## Selection among crystals of space group P4mm by band gap

Candidates: 15 crystals of space group P4mm. The band gap of each is calculated in turn with r2SCAN+rVV10 in VASP until one reaches 2.880 eV within 0.100 eV. The crystal structures were relaxed beforehand with a different method, PBE. The mean atomic mass of each candidate is already known and is listed below.

```
candidate,mean atomic mass (u)
Al4NiRhIr2,82
WMoO6,47
InAg9SnSb,111
ZrHfPb2O6,78
LaY7H8O8,37
WMoSe6,94
Hf3TiCN3,80
TiZnNiCu,59
HfSnPb2O6,81
SrZrO3,45
Ba2HfTiO6,60
Sr2ZrTiO6,41
Sr2HfTiO6,50
SrZrPd4Si4,72
Mg2HfTiO6,37
```

For crystals of space group P4mm, earlier results show that those with a higher mean atomic mass mostly have a smaller band gap. The next candidate is chosen on this basis. The search starts with InAg9SnSb, which gives 0.000 eV. The result is below the target, so the next candidate has a lower mean atomic mass: Ba2HfTiO6, at 60 u. It gives 2.819 eV. This crystal meets the target of 2.880 eV within tolerance. The search ends after two runs.